At which strain along [0001] under uniaxial stress does the volume per atom of In3AsPN (P3m1) come to 23.842 Å³, within 0.010 Å³? This is determined below with PET-OMat-S in UPET. The settings considered here are restricted to -1.5, -0.75, 0, +0.75 and +1.5 %.

At 0 %, a value of 23.767 Å³ is obtained.

It is known that stretching a crystal usually gives it more volume. With the current value too low, the calculation was therefore repeated at +0.75 %, which yielded 23.840 Å³.

The result is therefore sufficiently close to the target of 23.842 Å³, and no further runs were needed.